A target minimum direct gap for BN (R3m): search over the strain along [11-20] under uniaxial stress

For BN (R3m), a minimum direct gap of 3.965 eV is wanted, within 0.005 eV. The strain along [11-20] under uniaxial stress that gives it is found from GFN1-xTB calculations in tblite. Calculations can be carried out at -2, -1, 0, +1 and +2 %, and at no other settings.

The search is started at 0 %. The result is 4.038 eV.

This result is too high. To find the direction, a second run is needed. At +2 %, it gives 3.962 eV.

The result is close enough to 3.965 eV, and the search is complete.